Biaxial strain in the (001) plane as a control on the density of Ba2TiMoO6 (P4/mmm)

We want the density of Ba2TiMoO6 (P4/mmm) at 6.474 g/cm³, within 0.006 g/cm³. Calculations with PBE in VASP 6.6.1 tell us which biaxial strain in the (001) plane achieves this. We treat the settings as a discrete list: -1.5, -1, -0.5 and 0 %. A run at any value outside this list is not possible.

The first run, at -0.5 %, gives 6.516 g/cm³. The last value is too high, and stretching a crystal usually lowers its density. So we step to 0 %, where the calculation returns 6.477 g/cm³. This is within the tolerance, so the search stops here.